# A screen of crystals that contain iron for a target Fermi velocity

We searched 9 crystals that contain iron for a Fermi velocity of 2.1 ×10⁵ m/s (within 0.1 ×10⁵ m/s). The Fermi velocity of each candidate was computed in turn with vdW-DF-C09 in SIESTA. We start from the mean atomic mass, known in advance for all candidates:

| candidate | structure | mean atomic mass (u) |
|---|---|---|
| FeCoNiPt | Pmm2 | 92 |
| FePt | R-3m | 125 |
| Fe2CoRh | P4/mmm | 68 |
| FeNi3 | Cu3Au type | 58 |
| Fe3Co | P4/mmm | 57 |
| Fe2Ni | antifluorite | 57 |
| Fe2GeP | P-6m2 | 54 |
| FeNiPd2 | P2/m | 82 |
| Fe3Si | Cu3Au type | 49 |

We are guided by earlier results for crystals that contain iron, in which a higher mean atomic mass mostly came with a higher Fermi velocity.

1. For Fe3Co, the first candidate, we obtain 3.5 ×10⁵ m/s.
2. Being above the target, this calls for a candidate with a lower mean atomic mass. Fe3Si, at 49 u, gives 2.2 ×10⁵ m/s.

This is within the tolerance of the target value, so this crystal is the one we were looking for, found after two runs.